The question here is at which strain along [1-100] under uniaxial stress the uniaxial stress of Cd6TeSe2S3 (P31m) reaches 0.689 GPa, within 0.100 GPa. Calculations with PBE in VASP 6.6.1 are used to answer it. Only the settings -3, -1.5, +1.5 and +3 % were available for the runs.

At +3 %, the first run yields 1.229 GPa.

It is known that more stretching needs more tensile stress. With the present value too high, the next run therefore uses +1.5 %, which yields 0.631 GPa.

With this value inside the tolerance, the search is complete after two runs.

Between the runs, interpolation places exactly 0.689 GPa at about +1.65 %.